Aim: find the pressure at which the mean nearest-neighbour distance of Ti2SiSnO8 (Pmmm) reaches 1.880 Å, within 0.002 Å. Calculations with PBEsol in VASP answer this. Runs are possible only at 0, 4, 8 and 16 GPa.

Run 1 is at 4 GPa. It gives 1.890 Å. The value is too high. We know that pressure usually brings the atoms closer together. So we move to 8 GPa. The result is 1.880 Å. The target 1.880 Å is met within the tolerance. The search ends here.